For SiO2 (P6_222), I determine with PBEsol calculations in GPAW 26.7.0 the biaxial strain in the (10-10) plane at which the volume per atom comes to 13.85 Å³ within 0.03 Å³. Calculations were feasible at -2.4, -1.2, 0, +1.2 and +2.4 % and at no other setting.

A first calculation at 0 % results in 14.02 Å³. At this point my result was too high. It is known that stretching a crystal usually gives it more volume, so the next setting I chose was -1.2 %, and it yielded 13.86 Å³. This matches the target of 13.85 Å³ within the tolerance, so I stopped the search after two runs.